For Pt (fcc), we search for the strain along [110] under uniaxial stress that yields a volume per atom of 15.378 Å³, allowing a deviation of 0.004 Å³. Each trial is a calculation with r2SCAN in the unnamed code. The calculations, however, can only be carried out at 0, +1.5, +3 and +4.5 %, and at no other settings.

We begin at 0 %, where the calculation yields 15.300 Å³.

The result up to this point is too low. It is known that stretching a crystal usually gives it more volume, so the setting has to be shifted accordingly, and with +3 % the calculation gives 15.360 Å³.

A straight line through the last two runs reaches the target at about +3.9 %. The nearest available setting is +4.5 %, and there the result is 15.380 Å³.

The result is close enough to the target value of 15.378 Å³ to fall within the tolerance, and the search is complete after three runs.

The runs described above are gathered in the table that follows, arranged in the order in which they were performed.

```
strain (%)  volume per atom (Å³)
0                         15.300
3                         15.360
4.5                       15.380
```